Using r2SCAN in VASP, we searched for the biaxial strain in the (001) plane that brings the strain normal to the plane of WMoO6 (P4/nmm) to -0.55 %, with a tolerance of 0.10 %. The calculations could only be carried out at -1, -0.5, +0.5 and +1 %, so the answer has to be read from these settings.

A first run at -1 % yielded 1.20 %.

Since a crystal that is stretched in a plane usually gets thinner across it, and the value found so far was too high, the search shifted to +0.5 %, where the result was -0.53 %. This lies within the tolerance, so the search ended here after two runs.